Determination of the biaxial strain in the (0001) plane that gives ScGaN2 (P3m1) the required density

The aim is to find the biaxial strain in the (0001) plane at which the density of ScGaN2 (P3m1) reaches 4.613 g/cm³, within 0.007 g/cm³. This is determined by calculations with PBEsol in Quantum ESPRESSO. Calculations are available only at the following settings: -2, -1, 0, +1 and +2 %.

At −1 %, the starting point, the calculation returns 4.684 g/cm³. With the value too high, the relation that stretching a crystal usually lowers its density determines the side on which to continue. The run at +1 % returns 4.614 g/cm³. This result is within the tolerance, and the search ends after two runs.